Thickness of a film with (10-10) faces as a route to a target work function in TaW2 (P-3m1)

At what thickness of a film with (10-10) faces does the work function of TaW2 (P-3m1) reach 4.35 eV within 0.01 eV? Runs with WC in PySCF settle this. Structural relaxation preceded these calculations and used PBE. Calculations are available only at 3.9, 7.9, 11.8 and 15.8 Å, so the answer must be chosen from these settings.

At 11.8 Å, the starting point, the result is 4.37 eV.

The value is above the target. As a single point gives no direction, the next run is at 15.8 Å, which yields 4.35 eV.

This agrees with the target of 4.35 eV within the tolerance, so the search ends after two runs.